We look for the strain along [001] under uniaxial stress that brings the density of Si3Ge3SnC (Cm) to 4.601 g/cm³ (tolerance 0.005 g/cm³), calculating with PET-MAD-S 1.6 in UPET 0.3.1. Only a fixed set of settings can be run here: -1.2, 0, +1.2 and +2.4 %.

The first run, at 0 %, gives 4.575 g/cm³.
So far the result is too low. We know that stretching a crystal usually lowers its density. That points to -1.2 %, which gives 4.604 g/cm³.
This meets the target, and we stop.
By interpolation between the runs, the exact target of 4.601 g/cm³ would lie at about -1.08 %.